In this exercise we ask at which pressure the band gap of Li2TaSbO6 (R3) reaches 3.18 eV, within 0.02 eV. We answer it with PBE calculations in Quantum ESPRESSO. The available settings are limited to 0, 3, 6, 9 and 12 GPa.

The first run, at 12 GPa, gives 3.34 eV. We began at one end of the range and got a value above the target. The search can only continue in one direction now. Trying 6 GPa gives 3.17 eV. That is within the tolerance of the target, so no further runs are needed.